The question is at which strain along [11-20] under uniaxial stress the mean nearest-neighbour distance of Ti2PtTe4Se2 (P3m1) reaches 2.645 Å, within 0.001 Å. We answer it with rev-vdW-DF2 calculations in VASP 6.6.1. The set of possible runs is limited to -4.5, -3, -1.5 and 0 %.

So first we try 0 %. That gives 2.662 Å. The value so far is too high. We know that stretching a crystal usually moves its atoms apart, so the next setting should lie on the side that corrects this. That points to −1.5 %, which gives 2.656 Å.

A straight line through the last two results hits the target at roughly −4.3 %. The nearest setting to that is −4.5 %, which gives 2.645 Å. This is close enough to the target of 2.645 Å, and we can stop.